Finding the share of S replaced by Se that gives NbCu3S4 (P-43m) a chosen effective electron mass

The question is this. At which share of S replaced by Se does the effective electron mass of NbCu3S4 (P-43m) reach 1.225 mₑ, within 0.008 mₑ? We answer it with calculations using PBE in the unnamed code. The available settings are limited to 0, 25, 75 and 100 %. Other settings cannot be computed.

We start at 0 %. The result is 1.267 mₑ. The first setting tried was the outermost one available. The value it produced was too high. Only one direction is left open. The next run uses 75 % and returns 1.140 mₑ. The last two runs define a straight line. It meets the target at about 25 %, so we take the nearest setting, 25 %. The result is 1.226 mₑ. That is close enough to 1.225 mₑ, and we can stop here.